**A search among crystals that contain gold for a crystal with a given minimum direct gap**

Among 12 crystals that contain gold, we seek one whose minimum direct gap equals 4.502 eV within 0.100 eV, evaluating the candidates one after another with PBE0 in VASP 6.6.1. The crystal structures used here had been relaxed beforehand with a different method, PBEsol.

Each candidate's mean atomic mass, already known, appears in the table below.

```
candidate  structure  mean atomic mass (u)
K5AuI2O2        Pbam                    68
Na3AuO3     P4_2/mnm                    45
K3AuO          Pm-3m                    66
ZnAu2GeS4      I-42m                    83
Rb6CuAuO2      P-6m2                    81
Au3AsS3          R3c                   109
AgAu3O2         R-3m                   122
CaAuAs      P6_3/mmc                   104
BaAuTeF       P4/nmm                   120
AuSbO2          P3m1                    88
Na6LiAuS4       C2/m                    39
Zr2AuBiO6     P4/mmm                    68
```

Among crystals that contain gold, a higher mean atomic mass has mostly gone with a smaller minimum direct gap in earlier results, which helped direct the search.

Starting with AuSbO2, the calculated minimum direct gap is 2.990 eV. With the result too low, the search moves to Na3AuO3, whose mean atomic mass of 45 u is lower, and obtains 4.537 eV. This crystal therefore meets the target of 4.502 eV, which completes the search after two runs.